**Which of the crystals that contain silver has the wanted minimum direct gap**

We searched 9 crystals that contain silver for one with a minimum direct gap of 2.219 eV, within 0.060 eV, computing the minimum direct gap of each candidate in turn with HISS+SOC in the unnamed plane-wave code. We took structures that had already been relaxed with r2SCAN.

The mean atomic mass, already known for every candidate, is listed below.

| candidate | mean atomic mass (u) |
|---|---|
| AlAgTe2 (I-42d) | 98 |
| Al2CuAgTe4 (I-4) | 92 |
| AlAgSe2 (I-42d) | 73 |
| Ag2HgGeSe4 (I-42m) | 101 |
| Cu2AgPSe4 (I-42m) | 73 |
| ZnGaAgSe3 (Cm) | 80 |
| AgSbSe (Pnma) | 103 |
| In2AgAsSe2 (I-4m2) | 95 |
| In2CuAgTe4 (I-4) | 114 |

In earlier results for crystals that contain silver, the minimum direct gap was mostly smaller where the mean atomic mass was higher. The search uses this as a guide. We started with In2CuAgTe4, which gives 0.968 eV. This is too low, so we turned to a crystal with a lower mean atomic mass: Al2CuAgTe4, whose mean atomic mass is 92 u, gives 2.250 eV. This lies within the tolerance around the target of 2.219 eV, so this crystal is the one sought, found after two runs.